I wanted to find the strain along [001] under uniaxial stress at which ZnHgS2 (P2) had a uniaxial stress of 1.3 GPa, to within 0.2 GPa, and ran PET-OMAD-S calculations in UPET to find it. The calculations could only be run at -2.4, -1.2, +1.2 and +2.4 %.

The first run, at -2.4 %, gave -1.5 GPa.

Since more stretching needs more tensile stress and the current value was too low, the next run went to +1.2 %. That run gave 0.8 GPa.

From a linear estimate based on the last two runs, the target lay at about +2.0 %. I used +2.4 %, the nearest setting available, and got 1.6 GPa.

I stopped once it was clear that no setting would work. +1.2 % and +2.4 % are neighbours, and their results enclosed 1.3 GPa, but neither came within the tolerance. A straight line through the two results crosses the target at about +1.9 %. The closest actual result was 1.6 GPa, for +2.4 %.